The question to be answered is which of 8 crystals with the rock-salt structure has a Drude plasma energy of 7.649 eV, within 0.200 eV. The Drude plasma energy is calculated for one candidate at a time with rev-vdW-DF2 in VASP. The following values of the Fermi velocity are available from earlier calculations.

```
candidate  mean Fermi velocity (×10⁵ m/s)
LaS                                  6.83
HfN                                 10.73
ZrC                                  5.60
TiC                                  5.63
TaC                                  9.45
FeSe                                 2.40
TiN                                  7.00
ZrN                                 10.05
```

The selection is guided by earlier results for crystals with the rock-salt structure, in which a higher Fermi velocity mostly accompanies a higher Drude plasma energy.

ZrN is calculated first. The result is 8.742 eV.

Since the result exceeds the target, the next candidate should have a lower Fermi velocity. TaC is chosen (9.45 ×10⁵ m/s), and 8.170 eV is obtained.

As the result is too high, TiN is taken next, its Fermi velocity of 7.00 ×10⁵ m/s being lower. The calculation gives 7.676 eV.

Since the target of 7.649 eV is met within the tolerance, this crystal is taken as the answer.